### Selecting among crystals of space group Cmc2_1 by band gap

The question is which of 12 crystals of space group Cmc2_1 has a band gap of 2.47 eV, within 0.30 eV. The band gap is calculated with HSE06@PBE in GPAW 26.7.0, for one candidate at a time. These calculations start from structures relaxed with rev-vdW-DF2. The candidates and their known values of mean atomic mass are shown below.

```
candidate	mean atomic mass (u)
BrF3	34
HI	64
GePbO2	78
HBr	40
GeSnS2	64
ZrGeTe4	112
HCl	18
Sn2SbS2Cl3	66
HF	10
HfGeTe4	127
GeSnSe2	87
IF3	46
```

Earlier results for crystals of space group Cmc2_1 show that those with a higher mean atomic mass mostly have a smaller band gap. This guides the choice.

The search begins with HBr, which gives 5.86 eV. This lies above the target. A crystal with a higher mean atomic mass is tried next: GePbO2, at 78 u. The result is 2.32 eV. This is the crystal that was looked for. The search ends here.